**Finding the pressure that sets the density of C (diamond)**

At which pressure does the density of C (diamond) reach 3.57 g/cm³, within 0.01 g/cm³? We answer this with PBEsol calculations in VASP. The available settings are 0, 3, 6, 9 and 12 GPa. No other settings can be run.

We start at 0 GPa. The result is 3.55 g/cm³.

Because pressure raises the density, a result that is too low calls for a move toward 6 GPa. That run gives 3.59 g/cm³.

A linear estimate from the last two runs points to about 3.0 GPa. We run the nearest setting, 3 GPa, and get 3.57 g/cm³.

The value is close enough. The search ends after three runs.